The goal is the strain along [001] under uniaxial stress that brings the volume per atom of Ni3PtSiGe3 (Pm) to 13.53 Å³, with a tolerance of 0.01 Å³. The runs use PBEsol in VASP 6.6.1. Only the settings -2.4, -1.6, -0.8 and 0 % are available for runs.

The search begins at -0.8 %, with a result of 13.61 Å³.

Because stretching a crystal usually gives it more volume, a result that is too high points to -2.4 % as the next setting. That run gives 13.54 Å³. With the result inside the tolerance around the target of 13.53 Å³, the search finishes after two runs.